Screening films that contain germanium for a target electron affinity

Which of 15 films that contain germanium has an electron affinity of 3.901 eV within 0.050 eV is determined by RPBE calculations in VASP, one candidate at a time. The crystal structures were relaxed beforehand with PBE.

Earlier calculations give the band gap of each candidate, listed below.

| candidate | crystal structure | film | band gap (eV) |
|---|---|---|---|
| SiGe2C(11-20) | P3m1 | 7.2 Å | 0.2 |
| BeGeAs2(11-20) | R3m | 9.7 Å | 0.2 |
| GeTe(11-20) | R3m | 12.7 Å | 0.7 |
| Ge2BiSbTe5(010) | Cm | 12.3 Å | 0.7 |
| Si2GeC(100) | Pmn2_1 | 8.6 Å | 0.4 |
| SiGe(110) | zinc blende | 7.9 Å, H-capped | 1.3 |
| Si3GeSn2(100) | Imm2 | 6.2 Å, H-capped | 1.0 |
| SiGeO4(001) | P2/c | 7.0 Å | 2.8 |
| SiGe2Pb(11-20) | R3m | 4.2 Å | 0.4 |
| Si3Ge(010) | P2_1/m | 3.9 Å, H-capped | 2.9 |
| Si5Ge(100) | I-4m2 | 7.8 Å, H-capped | 1.3 |
| SiGe2C3(010) | Cm | 9.6 Å | 0.2 |
| Ge3Sn(11-20) | R3m | 10.6 Å, H-capped | 0.5 |
| GeSn2C(11-20) | R3m | 6.0 Å | 0.2 |
| SiGe5(11-20) | P3m1 | 8.1 Å, H-capped | 1.1 |

Earlier results for films that contain germanium show that those with a larger band gap mostly have a smaller electron affinity, which guides the choice. The first candidate is Si3GeSn2(100), with an electron affinity of 3.590 eV. Too low, so we move to a smaller band gap: Ge3Sn(11-20), with 0.5 eV, gives 3.899 eV. The result is within tolerance, and the search ends with this crystal after two runs.